The task is to find, among 11 crystals of space group P-42m, one whose formation energy equals -0.47 eV/atom within 0.03 eV/atom. Calculations with PBE in CP2K are done one candidate at a time. For every candidate, the mean atomic mass is already known. The table lists it.

```json
[
  {"candidate": "YGa6InN8", "mean atomic mass (u)": 45.88},
  {"candidate": "AlGa6InN8", "mean atomic mass (u)": 42.01},
  {"candidate": "Al5Au4Sn3", "mean atomic mass (u)": 106.58},
  {"candidate": "Al5Ga3Au4", "mean atomic mass (u)": 94.33},
  {"candidate": "ScGa6InN8", "mean atomic mass (u)": 43.14},
  {"candidate": "Ga4SbAs2P", "mean atomic mass (u)": 72.68},
  {"candidate": "Si2Ge5C", "mean atomic mass (u)": 53.92},
  {"candidate": "CdPtPb", "mean atomic mass (u)": 171.56},
  {"candidate": "MgZn5As4", "mean atomic mass (u)": 65.09},
  {"candidate": "TaSiGe4Pb2", "mean atomic mass (u)": 114.24},
  {"candidate": "YScAl2N4", "mean atomic mass (u)": 30.48}
]
```

For crystals of space group P-42m, earlier results indicate that the mean atomic mass and the formation energy tend to rise together. This informs which candidate to try.

1. A first calculation, for AlGa6InN8, gives a formation energy of -0.51 eV/atom.
2. This is too low. The next candidate should have a higher mean atomic mass. We take ScGa6InN8, with a mean atomic mass of 43.14 u. It gives -0.52 eV/atom.
3. Contrary to the guide, ScGa6InN8 took us further from the target. Evidently the mean atomic mass does not decide everything. We go on. To bring the value up, YGa6InN8 with a higher mean atomic mass (45.88 u) is calculated next: -0.46 eV/atom.

With this result the target is met. The search ends here.